Using SevenNet-0+D3(BJ) in SevenNet, we search for the biaxial strain in the (100) plane that gives Zn3CdSe2S2 (Cmm2) a mean nearest-neighbour distance of 2.418 Å, within a tolerance of 0.001 Å. Calculations can be done at 0, +0.8, +1.6 and +2.4 % and at no other settings.

At 0 %, the first result is 2.403 Å. The current value is too low. From physics, stretching a crystal usually moves its atoms apart, so the search moves on to +0.8 %. The result is 2.410 Å. Going by a straight line through the two latest runs, the target sits at about +1.71 %. We run at +1.6 % and obtain 2.418 Å. That meets the target, so we stop after three runs.